We search for the biaxial strain in the (110) plane that gives Ta2Cd2O7 (Fd-3m) a mean nearest-neighbour distance of 2.079 Å within 0.001 Å. The mean nearest-neighbour distance is calculated with SevenNet-l3i5 in SevenNet. Only the settings 0, +1.5, +3 and +4.5 % are available for calculation.

At +3 %, the first run yields 2.077 Å.

The search has so far given a value that is too low. We used the fact that stretching a crystal usually moves its atoms apart to choose the next setting. That setting is +4.5 %. The result is 2.083 Å.

No available setting meets the target of 2.079 Å within the tolerance. The target falls between the results for +3 % and +4.5 %, which are adjacent settings. Of these two, +3 % comes closest, with 2.077 Å. Linear interpolation places the target at about +3.5 %.